The task is to find the biaxial strain in its plane at which WS2 (single layer) has a minimum direct gap of 1.70 eV, within 0.02 eV. For this, calculations are made with PBE in GPAW 26.7.0. It should be kept in mind that runs are possible at 0, +1, +2 and +3 % and at no other settings.

First, the calculation is run at +2 %, giving 1.57 eV. So far the value is too low. One run is not enough to show which way to go, so the calculation is repeated at +1 %, giving 1.69 eV. This is within the tolerance, so the search is complete.